Using PET-OMAD-S in UPET, we look for the biaxial strain in the (11-20) plane at which the volume per atom of Zr2CS (P6_3/mmc) comes to 15.515 Å³, with a tolerance of 0.040 Å³. Only the settings -1.2, 0, +1.2 and +2.4 % are open to us for calculations.

We begin with a run at 0 %, which gives 15.025 Å³. So far the result is too low. We know that stretching a crystal usually gives it more volume. This points to +1.2 %, which yields 15.260 Å³. A straight line through the last two runs reaches the target at about +2.5 %. The nearest available setting is +2.4 %, which gives 15.506 Å³. Since the value is within the tolerance, the search ends.